### Co2NiRuSi8 (C2/m): biaxial strain in the (100) plane required for a target mean nearest-neighbour distance

For Co2NiRuSi8 (C2/m), the aim is a mean nearest-neighbour distance of 2.311 Å, within 0.001 Å, by adjusting the biaxial strain in the (100) plane. Each run is calculated with PBEsol in VASP 6.6.1. Calculations are available only at -2, -1, 0, +1 and +2 %.

At 0 %, the first run yields 2.305 Å. The value so far is too low. Since stretching a crystal usually moves its atoms apart, the next setting is +2 %, which gives 2.320 Å. By a linear estimate from the last two runs, the target lies at about +0.8 %. The nearest setting, +1 %, yields 2.312 Å. This is close enough to the target, and three runs suffice.